# Search for a target mean nearest-neighbour distance among crystals of three elements

Out of 13 crystals of three elements, I wanted one whose mean nearest-neighbour distance came to 2.49 Å within 0.03 Å. I ran rVV10 calculations in the unnamed plane-wave code, one candidate after another. The table below gives the known mean atomic mass of each candidate.

| candidate | structure | mean atomic mass (u) |
|---|---|---|
| ZrWS4 | P2/m | 67.2 |
| GePbO2 | P4/nmm | 78.0 |
| MnPS3 | C2/m | 36.4 |
| CdPbTe2 | P6_3mc | 143.7 |
| VMoS4 | C2/m | 45.9 |
| ZrTaTe4 | P2/m | 130.4 |
| Ti2MoSe6 | C2/m | 73.9 |
| MoTeS | Cm | 85.2 |
| Si2GeSn | P3m1 | 61.9 |
| FeNiI4 | P2_1/m | 103.7 |
| ZrSeS | P2/m | 67.4 |
| H2Se6C7 | P-1 | 37.3 |
| WTeS | R3m | 114.5 |

I relied on a trend seen in earlier results for crystals of three elements: a higher mean atomic mass mostly came with a larger mean nearest-neighbour distance.

First I calculated FeNiI4. Its mean nearest-neighbour distance was 2.79 Å. The result was above the target, so the next candidate needed a lower mean atomic mass. I chose Ti2MoSe6 (73.9 u), which gave 2.56 Å. A straight line through the last two results put the target at a mean atomic mass of about 64.8 u. Of the crystals left, ZrWS4 came nearest (67.2 u), and it gave 2.49 Å. Since that was close enough to 2.49 Å, this crystal was the one sought.